Finding the thickness of a hydrogen-capped film with (10-10) faces that gives Ge (P6_3/mmc) a chosen band gap

At which thickness of a hydrogen-capped film with (10-10) faces does Ge (P6_3/mmc) have a band gap of 0.648 eV, within 0.050 eV? Calculations with PBEsol in the unnamed plane-wave code provide the answer. The calculations can only be run at the following settings: 3.5, 6.9, 10.4 and 13.8 Å.

We start at 3.5 Å and obtain 1.408 eV. Since the first run, made at the end of the range, gave a value that was too high, every setting that could lower it lies on the same side. We take 6.9 Å next and find 0.877 eV. We continue in the same direction to 10.4 Å, since the last step did not go far enough, and obtain 0.655 eV. With this value inside the tolerance, the search is complete after three runs.